# Finding the thickness of a film with (001) faces at which Ta2O5 (C2/c) reaches a target electron affinity

We look for the thickness of a film with (001) faces at which Ta2O5 (C2/c) has an electron affinity of 5.446 eV. A difference of 0.040 eV is allowed. The runs use PBEsol in VASP. We can only run the calculation at 5.4, 8.1, 10.7 and 13.4 Å. No other settings are available.

We begin with 13.4 Å and obtain 5.763 eV. The first run already sat at an end of the range and came out too high. So the search can only move in one direction. We try 10.7 Å next. It gives 5.614 eV. This is closer, but still short of the target. The next run is at 5.4 Å, further on. The result is 4.888 eV. The runs at 5.4 Å and 10.7 Å bracket the target. The next run is at 8.1 Å, in between. The result is 5.425 eV. That is within the tolerance, so the search stops here.